### Finding the biaxial strain in the (0001) plane that gives Co4Si3Ge (R3) a chosen density

Using GFN1-xTB in tblite 0.8.0, we look for the biaxial strain in the (0001) plane that brings the density of Co4Si3Ge (R3) to 7.100 g/cm³, within 0.009 g/cm³. We can run calculations at -2.25, -1.5, -0.75 and 0 % and at no other settings.

The first run, at 0 %, gives 7.031 g/cm³. So far the result is too low, and we know that stretching a crystal usually lowers its density. That points to -1.5 % as the next setting. It gives 7.121 g/cm³. The runs at -1.5 % and 0 % lie on either side of the target, so the next one is at -0.75 %, between them, giving 7.076 g/cm³. The search ends without a match. -1.5 % and -0.75 % are adjacent settings whose results bracket 7.100 g/cm³, yet both fall outside the tolerance. -1.5 % comes closest, giving 7.121 g/cm³. Interpolating linearly between them puts the target at roughly -1.15 %.